At which pressure does the lattice parameter c of BiSbTe3 (P2/m) come to 10.623 Å, within 0.009 Å? The search answers this with rVV10 calculations in the unnamed plane-wave code. Calculations are available only at 0, 0.5, 1 and 1.5 GPa.

The search starts at 1.5 GPa. The result is 10.437 Å. A result that is too low calls for a change of setting. The change is chosen because pressure usually shortens the lattice parameters. 1 GPa is taken next. It yields 10.488 Å. The last two runs define a straight line. It meets the target at about -0.32 GPa. The next run is at 0 GPa, the nearest available setting, and gives 10.617 Å. The target of 10.623 Å is reached within the tolerance. The search ends after three runs.